# Finding a target formation energy among crystals that contain gallium

Among 12 crystals that contain gallium, one with a formation energy of −0.403 eV/atom ± 0.070 eV/atom is to be found. PBEsol calculations in VASP are made for one candidate at a time.

For each candidate, the mean atomic mass is known beforehand. These values are listed here.

<table>
<tr><th>candidate</th><th>structure</th><th>mean atomic mass (u)</th></tr>
<tr><td>AlGa2In3N6</td><td>P3m1</td><td>49.58</td></tr>
<tr><td>MgGa2S4</td><td>Cccm</td><td>41.71</td></tr>
<tr><td>Y3Sc6GaN10</td><td>Amm2</td><td>37.31</td></tr>
<tr><td>GaAlN2</td><td>Pm</td><td>31.18</td></tr>
<tr><td>Al6GaIn</td><td>Immm</td><td>43.30</td></tr>
<tr><td>AlGa5As6</td><td>P31m</td><td>68.76</td></tr>
<tr><td>YAl2GaN4</td><td>I4/mmm</td><td>33.58</td></tr>
<tr><td>GaMo2C</td><td>P6_3/mmc</td><td>68.41</td></tr>
<tr><td>VGaFe2</td><td>Heusler</td><td>58.09</td></tr>
<tr><td>AlGa5Sb3As3</td><td>R3</td><td>80.47</td></tr>
<tr><td>Al2GaBSb4</td><td>Pmm2</td><td>77.69</td></tr>
<tr><td>NaGaO2</td><td>R-3m</td><td>31.18</td></tr>
</table>

Among crystals that contain gallium, a higher mean atomic mass has mostly been found together with a higher formation energy in earlier results. The choice of the next candidate was guided by this.

For AlGa5Sb3As3, the first candidate, a formation energy of −0.172 eV/atom is calculated. The value lies above the target, and a candidate with a lower mean atomic mass is taken: Al2GaBSb4 (77.69 u), which gives 0.129 eV/atom. Against the rule of thumb, Al2GaBSb4 led further from the target, which shows that more than the mean atomic mass matters. The search is continued nonetheless. With the result above the target, VGaFe2 is calculated next, as its mean atomic mass of 58.09 u is lower. This yields −0.379 eV/atom. This crystal matches the target of −0.403 eV/atom within the tolerance and is taken as the result of the search.